Task: find the share of Cl replaced by I at which Cs4GeSnCl12 (R-3m) has a lattice parameter a of 7.4141 Å ± 0.0500 Å, using r2SCAN+D3(BJ)-ATM in the unnamed plane-wave code. You can run the calculation at 0, 8.3, 58.3, 91.7 and 100 %, but at no other setting.

The first run, at 0 %, gives 7.2884 Å.

With the starting setting at one end of the range giving too low a value, all remaining candidates lie on one side. Running 8.3 % gives 7.4455 Å.

The result is close enough to 7.4141 Å, and the search ends here.